## Determination of the biaxial strain in the (001) plane required for a target volume per atom in Nb4SiCN2 (C2/m)

The biaxial strain in the (001) plane at which the volume per atom of Nb4SiCN2 (C2/m) reaches 14.159 Å³, within 0.030 Å³, was determined from PBE calculations performed with VASP 6.6.1. The search is limited to the values 0, +1.5, +3 and +4.5 %, at which calculations can be performed.

A value of 13.638 Å³ resulted from the initial run at 0 %.

The value obtained so far was too low. Since stretching a crystal usually gives it more volume, the search moved to +3 %, which gave 14.156 Å³.

With this value, the target is reproduced within the tolerance, and the search was terminated.